The aim here is to find the pressure at which the density of Nb3WO8 (Cmmm) reaches 7.204 g/cm³, within 0.020 g/cm³. Calculations with PET-MAD-S 1.6 in UPET provide the answer. Runs are available at 0, 3, 6, 9 and 12 GPa and at no other settings.

A first calculation at 0 GPa yields 7.048 g/cm³. So far the result is too low. Physics offers a guide here: pressure raises the density. Following that hint, the next run uses 3 GPa and yields 7.135 g/cm³. A straight line through the last two runs reaches the target at about 5.4 GPa. The nearest available setting is 6 GPa, which gives 7.218 g/cm³. That falls inside the tolerance, which brings the search to a close.

Taken together, the calculations described so far appear in the following table in the order in which they were run.

| pressure (GPa) | density (g/cm³) |
|---|---|
| 0 | 7.048 |
| 3 | 7.135 |
| 6 | 7.218 |